At what biaxial strain in the (0001) plane does WSe2 (P6_3/mmc) have a minimum direct gap of 1.651 eV, within 0.020 eV? This is determined by calculation, using LDA in FLEUR MaX-R8.1. The crystal structures were relaxed beforehand with PBE+D3(BJ). Only the settings -1.6, -0.8, 0, +0.8 and +1.6 % are available for calculation.

A first calculation at +0.8 % yields 1.451 eV.

The value is below the target. With only one point the direction is unknown, so we tried −0.8 %, which gives 1.654 eV.

This is within tolerance of the target, so the search ends after two runs.